**Finding the strain along [11-20] under uniaxial stress that gives Mg2ZrTiS6 (R3) a target band gap**

For Mg2ZrTiS6 (R3), the strain along [11-20] under uniaxial stress is varied until the band gap reaches 1.002 eV within 0.008 eV. Each run is a PBE calculation in the unnamed plane-wave code. No values are stored for settings other than -3, -2, -1 and 0 %.

Starting at -3 % gives a value of 0.934 eV. With the first run at an extreme setting and a result below the target, there is no room to go further out. The search continues with -2 % and obtains 0.997 eV. This is within the tolerance, so the search ends here.